To find which of 8 sheets that contain tin has an energy above the bulk of 0.46 J/m² within 0.01 J/m², candidates are calculated singly with r2SCAN+D3(BJ) in the unnamed code.

The following values of mean nearest-neighbour distance come from earlier calculations on the candidates.

```
candidate	form	mean nearest-neighbour distance (Å)
Sn3Se4S2	single layer	2.6335
SnF4	3 layers	1.9437
Sn3TeSe8	single layer	2.7230
Nb2Sn3S10	2 layers	2.4679
ZnSn2O3	2 layers	2.0581
Sn2AsPCl2	3 layers	2.4061
Sn2O3	2 layers	2.0711
BaSnF4	2 layers	2.3173
```

Among sheets that contain tin, a larger mean nearest-neighbour distance has mostly gone with a lower energy above the bulk in earlier results. The search uses this to pick the next candidate.

First, Sn3TeSe8 is calculated: 0.29 J/m². Too low, so the search moves to a smaller mean nearest-neighbour distance. Sn2O3, with 2.0711 Å, gives 0.35 J/m². Since the value is below the target, SnF4 is chosen for its smaller mean nearest-neighbour distance of 1.9437 Å. Its result is 0.48 J/m². Since the value is above the target, ZnSn2O3 is chosen for its larger mean nearest-neighbour distance of 2.0581 Å. Its result is 0.37 J/m². The results so far and the rule guiding the search place the wanted crystal at a mean nearest-neighbour distance between 1.9437 Å and 2.0581 Å. No untried candidate falls in this range. The closest result was that of SnF4, at 0.48 J/m².